Finding a set mean nearest-neighbour distance among crystals that contain carbon

Task: among 15 crystals that contain carbon, find one with a mean nearest-neighbour distance of 2.427 Å, within 0.030 Å. Method: MACE-MPA-0. Program: MACE. One candidate per run. The mean atomic mass is already known for each candidate:

| candidate | structure | mean atomic mass (u) |
|---|---|---|
| Sc3InC | Pm-3m | 52.34 |
| Hf2Ta3C5 | Cm | 95.99 |
| Ti3SnC | Pm-3m | 54.86 |
| Ta4NbMoC2N4 | P3m1 | 82.73 |
| TaNb2VC3 | R3m | 64.82 |
| Hf2Ti2NbC5 | R3m | 60.57 |
| NbV2CN2 | Pm | 39.14 |
| Zr4CN3 | Pm-3m | 52.37 |
| Nb4CN3 | Amm2 | 53.21 |
| ZrTaPC | P4/mmm | 78.79 |
| MgC2 | I4/mmm | 16.11 |
| Cr2AlC | P6_3/mmc | 35.75 |
| Mn2ZnFeC | P4/mmm | 48.62 |
| Ta5Al2C3 | R-3m | 99.47 |
| CO2 | I-42d | 14.67 |

Earlier results for crystals that contain carbon show a trend. Those with a higher mean atomic mass mostly have a larger mean nearest-neighbour distance. This guides the choice of candidates.

Run 1 is for Mn2ZnFeC. It gives 2.074 Å.

This is too low. The next choice is ZrTaPC, whose mean atomic mass is higher, at 78.79 u. It gives 2.436 Å.

This crystal meets the target. The search is complete.